The task is to set the biaxial strain in the (110) plane so that the volume per atom of SiGe (zinc blende) is 21.98 Å³, give or take 0.05 Å³. We use r2SCAN calculations in VASP. Only the following settings are possible for the runs: -1, 0, +1 and +2 %.

At −1 %, the first run gives 20.97 Å³. The result was too low, so the setting had to change. From physics, stretching a crystal usually gives it more volume. This points to +1 %, which gave 21.64 Å³. A linear estimate from the last two runs gives about +2.0 %. The closest setting we have is +2 %. The run there gives 21.99 Å³. So the target of 21.98 Å³ is met within the tolerance. It took three runs.